Let's find which biaxial strain in the (0001) plane brings the static permittivity of NaScO2 (R-3m) to 20.1, within 0.4. The calculations use PBEsol in VASP 6.6.1. We can only run the calculation at a fixed set of settings, namely 0, +1.5, +3 and +4.5 %.

Our first setting is 0 %, and it gives 15.8.
So the opening run was at the edge of the range, and it gave too low a value. There is no room to go further out, which means every remaining candidate is on one side. We take +3 % next and get 20.2.
This result is within the tolerance, which ends the search.